**Screening crystals of space group P-6m2 that contain sulfur by minimum direct gap**

The aim is to find, among 9 crystals of space group P-6m2 that contain sulfur, a crystal whose minimum direct gap is 0.528 eV within 0.040 eV. We calculate one candidate after another, using rev-vdW-DF2 in VASP. Before starting, we gather the mean nearest-neighbour distances of the candidates from earlier calculations, as shown in the table below.

```
candidate	mean nearest-neighbour distance (Å)
MgSnS2	2.509
WMoS4	2.413
InS	2.543
W3MoS8	2.413
WSeS	2.482
MgSnSeS	2.562
Al2SeS	2.395
ZnGeSeS	2.434
Ga2SeS	2.415
```

Previous results for crystals of space group P-6m2 that contain sulfur point to a simple trend, in which those with a larger mean nearest-neighbour distance mostly have a smaller minimum direct gap. The choice of candidates follows this trend.

Al2SeS goes first, with a minimum direct gap of 2.262 eV. That is too high, so next comes a crystal with a larger mean nearest-neighbour distance: MgSnSeS, whose mean nearest-neighbour distance is 2.562 Å. It gives 0.505 eV. This crystal meets the target of 0.528 eV within the tolerance, which ends the search after two runs.